Runs with PET-OMat-S in UPET 0.3.1 determine at which biaxial strain in the (0001) plane the density of Si11Sn (P3m1) comes to 2.86 g/cm³, within 0.01 g/cm³. No settings other than -2.25, -1.5, -0.75 and 0 % are available for runs.

At -0.75 % the result is 2.79 g/cm³.
The value so far is too low. Since stretching a crystal usually lowers its density, the next run uses -2.25 %, which gives 2.85 g/cm³.
The result is within the tolerance, and the search stops.